This section follows a search for the biaxial strain in the (001) plane that gives ZrSi2GeO8 (I-4) a volume per atom of 9.81 Å³, within 0.01 Å³, the volume per atom being calculated with rigid-ion Morse in LAMMPS 22 Jul 2025. Runs are possible at no settings other than -0.75, 0, +0.75 and +1.5 %, so the question can be answered only to within the spacing of this set.

Starting at 0 %, one obtains 9.87 Å³.

It is known that stretching a crystal usually gives it more volume. With the current value too high, this fixes the side on which the search must continue, and the run with −0.75 % returned 9.81 Å³.

With this value inside the tolerance, the search comes to an end.